# Finding the pressure at which YCl3 (P6_3/m) reaches a wanted effective electron mass

Using VASP with r2SCAN, we search for the pressure at which the effective electron mass of YCl3 (P6_3/m) equals 0.99 mₑ, allowing 0.01 mₑ. Runs can be performed at 0, 1, 2 and 3 GPa, but not at any intermediate setting.

The first calculation, at 1 GPa, yields 1.14 mₑ. This is too high, and one run does not show which way to go, so we try 2 GPa, which gives 1.06 mₑ. By a linear estimate the target lies near 2.9 GPa. The nearest setting we can use is 3 GPa, which gives 0.99 mₑ. The result falls within the tolerance, and no further runs are needed.